**Searching among crystals that contain silicon for a target band gap**

We search 9 crystals that contain silicon for one whose band gap equals 4.4 eV within 0.1 eV. Each candidate requires a calculation with PBE, carried out in FLEUR. The crystal structures had been relaxed with PBEsol before these calculations.

The following table gives the known mean atomic mass of every candidate.

| candidate | structure | mean atomic mass (u) |
|---|---|---|
| Si5Ge | P3m1 | 36 |
| SiSn | rock salt | 73 |
| SiO2 | Pa-3 | 20 |
| Ni2PdIrSi4 | Pm | 66 |
| NiPdSi2 | Pmc2_1 | 55 |
| BaAlSiH | P3m1 | 48 |
| HfSi2SnO8 | Pmmm | 40 |
| ZrSiC2 | P3m1 | 36 |
| Sc2SiGe | Amm2 | 48 |

Earlier results for crystals that contain silicon show that those with a higher mean atomic mass mostly have a smaller band gap. This guides the choice of the next candidate.

The calculation for BaAlSiH, the first candidate, yields 0.7 eV. The value is below the target, which points to a lower mean atomic mass. Accordingly, SiO2 (mean atomic mass 20 u) is calculated and gives 4.4 eV. Since this is within the tolerance, this crystal is the one that was looked for.